At which biaxial strain in the (001) plane does the volume per atom of NaAlSi2O6 (C2/c) reach 10.17 Å³, within 0.02 Å³? We answer this with r2SCAN calculations in VASP. We can run calculations at -1.5, -0.75, 0, +0.75 and +1.5 %, and at no other settings.

We start at 0 %, which gives 10.05 Å³.

It is well established that stretching a crystal usually gives it more volume. With the current value too low, the sensible next choice is +0.75 %, and it yields 10.16 Å³. This meets the tolerance, and the search ends here, having taken two runs in total.